Identification of a crystal with a specified band gap among crystals of space group Pmn2_1 that contain oxygen

This search concerns 11 crystals of space group Pmn2_1 that contain oxygen, of which one with a band gap within 0.10 eV of 1.51 eV is to be found. Each candidate is evaluated separately in GPAW 26.7.0 with HSE06@PBE. Prior to these calculations, the structures had been relaxed using PBEsol.

The mean atomic mass is known for all candidates, as shown in the table.

```
candidate,mean atomic mass (u)
GaHO2,26
AlHO2,15
Li2CdSiO4,27
InHO2,37
Li2CdGeO4,33
TaNbO5,51
RbNaLi2O2,26
ZnCdO2,52
BaSrO4,48
Li3AsO4,20
HfMoO5,51
```

In earlier results for crystals of space group Pmn2_1 that contain oxygen, the mean atomic mass and the band gap mostly move in opposite directions: a higher mean atomic mass goes with a smaller band gap. This trend is used in selecting the next candidate. The search begins with BaSrO4, giving 4.37 eV. Since the value was above the target, ZnCdO2 was tried next, with a higher mean atomic mass of 52 u. The result was 1.56 eV. The value falls within the tolerance, so the search was stopped at this crystal.